## Search over pressure for a chosen mean nearest-neighbour distance of Cu (fcc)

Which pressure gives Cu (fcc) a mean nearest-neighbour distance of 2.5172 Å, within 0.0030 Å? Each run is a PBE+D3(BJ) calculation in Quantum ESPRESSO. The available settings are 0, 4, 8 and 16 GPa, and no runs can be made at other values.

First run at 8 GPa: 2.4804 Å.

So far the result is too low. Because pressure usually brings the atoms closer together, the search moves to 0 GPa. The result there is 2.5153 Å. This meets the target within the tolerance, and no further runs are needed.